Runs with r2SCAN in VASP 6.6.1 are used to find the biaxial strain in the (001) plane at which Mg3CdO4 (Pm-3m) reaches an in-plane stress of -6.940 GPa. A deviation of up to 0.600 GPa is accepted. Calculations are available only at -2, -1, +1 and +2 %.

Run 1 is at +2 % and gives 5.189 GPa.

A result that is too high calls for a change of setting. The change is chosen because more stretching needs more tensile stress. -1 % is taken next. It yields -3.172 GPa.

The last two runs define a straight line. It meets the target at about -2.4 %. The next run is at -2 %, the nearest available setting, and gives -6.787 GPa.

The result matches the target of -6.940 GPa within the tolerance. No further run is needed.

All runs are collected in the following table. They appear in the order in which they were carried out.

| strain (%) | in-plane stress (GPa) |
|---|---|
| 2 | 5.189 |
| -1 | -3.172 |
| -2 | -6.787 |